This section describes a search for the biaxial strain in the (001) plane at which the calculated mean nearest-neighbour distance of Cu10Hg2Sb4S13 (I-42m) equals 2.2930 Å within 0.0008 Å. All runs used SevenNet-l3i5+D3(BJ) as implemented in SevenNet 0.13.0. Runs are available at -2, -1, 0, +1 and +2 % and at no other settings.

At 0 %, the calculated value is 2.2974 Å. The value obtained so far is too high. Since stretching a crystal usually moves its atoms apart, the next run was made at −1 %, which gives 2.2933 Å. This meets the target within the tolerance, and the search is therefore complete.